Calculations with PBE+D3 in ABINIT 10.8.3 were used to find the number of layers at which ZnCl2 (P4_2/nmc) has a band gap of 4.06 eV, within 0.02 eV. The calculations were done on structures that had previously been relaxed with PBE+D3(BJ). Runs can only be carried out at the following settings: 1, 2, 3 and 5 layers.

A first run was made at 3 layers and gave 3.97 eV. Too low a value was obtained, and one run does not show which way to go. A second run at 1 layer gave 4.32 eV. Between 1 layer and 3 layers the target is passed, so the next run was placed at 2 layers, which gave 4.05 eV. With this result the target of 4.06 eV is reached within the tolerance, and the search was ended after three runs.